Candidate by candidate, PBEsol calculations in CP2K test 17 crystals of space group C2/m for a density within 0.200 g/cm³ of 6.904 g/cm³. Below, each candidate appears with its known mean atomic mass.

| candidate | mean atomic mass (u) |
|---|---|
| Pb4TeSe2S | 143.30 |
| Lu4HfSe4O4 | 96.79 |
| Ga2O3 | 37.49 |
| Lu4TiSe4O4 | 86.74 |
| Lu4ZrSe4O4 | 90.08 |
| AlWSe4 | 87.78 |
| HfNb3O8 | 48.77 |
| Al6Ni5Pd | 46.81 |
| CoNiRu2Si8 | 45.37 |
| Nb2VN3 | 46.46 |
| Ta2S5 | 74.60 |
| LaYO3 | 55.16 |
| V2Cd2O7 | 39.88 |
| Hf2WSnS8 | 76.33 |
| Sn5PbTe6 | 130.53 |
| Hf4CuAu | 162.41 |
| Ni3Sn2Sb2 | 93.86 |

The search draws on a trend in earlier results for crystals of space group C2/m. Those with a higher mean atomic mass mostly show a higher density.

First up is Lu4HfSe4O4, yielding 8.771 g/cm³. Since the value lies above the target, we choose Ta2S5 for its lower mean atomic mass, 74.60 u. Its result is 4.247 g/cm³. On a straight line, the target sits at a mean atomic mass around 87.63 u. We pick AlWSe4, whose mean atomic mass of 87.78 u comes closest, and obtain 6.907 g/cm³. The result meets the target of 6.904 g/cm³, so this crystal is the answer.